# A target elastic constant C11 among crystals of the Cu3Au type

Among 12 crystals of the Cu3Au type I want to find one with an elastic constant C11 of 133.2 GPa, within 9.0 GPa. The elastic constant C11 is computed with CHGNet 0.3.0 in the chgnet package for one candidate after another. For each candidate the mean nearest-neighbour distance is already available from earlier calculations. I list them here.

```
candidate  mean nearest-neighbour distance (Å)
MgPd3                                   2.8103
NbRu3                                   2.7687
Mg3Sc                                   3.1961
NbRh3                                   2.7639
Fe3Si                                   2.4903
NbIr3                                   2.7822
LaPb3                                   3.5224
YIn3                                    3.2891
Ru3Mo                                   2.7287
NbCo3                                   2.5827
ZnAg3                                   2.8977
TmMg3                                   3.2753
```

Among crystals of the Cu3Au type, a larger mean nearest-neighbour distance has mostly gone with a lower elastic constant C11 in earlier results, so I let that steer the search.

My first choice is YIn3, with a result of 53.8 GPa. Since the value lies below the target, I choose a crystal with a smaller mean nearest-neighbour distance. This is Mg3Sc (3.1961 Å), which gives 52.9 GPa. The result for Mg3Sc moved away from the target, against the rule of thumb, so the mean nearest-neighbour distance is not all that matters. I carry on with the search. Since the value lies below the target, I choose a crystal with a smaller mean nearest-neighbour distance. This is ZnAg3 (2.8977 Å), which gives 102.0 GPa. A linear estimate from the last two runs gives a mean nearest-neighbour distance of about 2.7081 Å. The closest candidate still available is Ru3Mo, at 2.7287 Å, and it comes out at 285.8 GPa. From a linear estimate based on the last two results, the target should lie near a mean nearest-neighbour distance of 2.8690 Å. The closest remaining candidate is MgPd3 (2.8103 Å). It gives 139.5 GPa. This is near enough to 133.2 GPa, and I take this crystal as the one sought.